## Finding the share of Pt replaced by Sn that gives Pt4Te2Se3S3 (Pm) the wanted density

The target is a density of 5.622 g/cm³ for Pt4Te2Se3S3 (Pm), within 0.200 g/cm³. I varied the share of Pt replaced by Sn and calculated each setting with PBEsol in VASP. I can only run it at 0, 25, 50, 75 and 100 %.

The first run, at 50 %, gives 7.189 g/cm³. This is too high. I needed a second point to see the direction. At 75 % I get 6.266 g/cm³. Drawing a straight line through the last two points puts the target near 92 %. The nearest setting I can use is 100 %. It gives 5.602 g/cm³. That is close enough to the target of 5.622 g/cm³, and I stopped there.